Aim of these runs: find the biaxial strain in the (0001) plane at which the density of BaCaF4 (R-3m) comes to 4.12 g/cm³ within 0.01 g/cm³. Method: PET-MAD-S 1.6, program: UPET 0.3.1. My calculations are restricted to -1, 0, +1 and +2 %, so the answer has to come from those runs.

Starting point: 0 %, giving 4.22 g/cm³.

The value so far is too high. Since stretching a crystal usually lowers its density, I moved to +2 %, which gives 4.12 g/cm³.

Close enough to 4.12 g/cm³. I stop the search after two runs.